This part of the data set looks for a crystal among 8 crystals that contain titanium whose density of states near the Fermi level is 0.8 states/eV per atom, to within 0.1 states/eV per atom. Candidates are calculated one after the other with PBEsol+SOC in GPAW 26.7.0. The crystal structures used here had already been relaxed with PBE before these calculations were run.

Each candidate's mean atomic mass was already known, and these values are collected below.

\begin{tabular}{lr}
\hline
candidate & mean atomic mass (u) \\
\hline
ZrTiSi2 (Pmmm) & 49 \\
TiWSe2 (P-3m1) & 97 \\
TiMoSe2 (P-3m1) & 75 \\
TiTa2NbC4 (P2/m) & 69 \\
Ti2SiGe (Pmmm) & 49 \\
HfTiN2 (P-6m2) & 64 \\
HfTiSi4 (Amm2) & 56 \\
TiMo (Cmmm) & 72 \\
\hline
\end{tabular}

Earlier results for crystals that contain titanium show that those with a higher mean atomic mass mostly have a higher density of states near the Fermi level, and this guided the choice of candidates.

The first candidate is ZrTiSi2, which gives 0.5 states/eV per atom. The value falls short, so TiTa2NbC4 is calculated next, as its mean atomic mass of 69 u is higher. This gives 0.3 states/eV per atom. With TiTa2NbC4, the result moved the wrong way despite the rule of thumb, so other factors besides the mean atomic mass play a part. The search is continued. To bring the value up, the search turns to TiWSe2, which has a higher mean atomic mass of 97 u. Its result is 0.8 states/eV per atom. This crystal is therefore the one the search was looking for, found after three runs.